Goal of this workflow: a density of states near the Fermi level of 1.10 states/eV per atom (within 0.04 states/eV per atom) for LaRu2 (cubic Laves), reached by adjusting the share of Ru replaced by Al. Each run is a PBE calculation in CP2K. You can choose from 0, 25, 50, 75 and 100 %. Other settings cannot be run.

To begin, we calculate at 75 %. The result is 0.69 states/eV per atom.

Too low so far. A second run at 25 % will show which direction to take, and it gives 1.08 states/eV per atom. The result falls within the tolerance, which completes the search.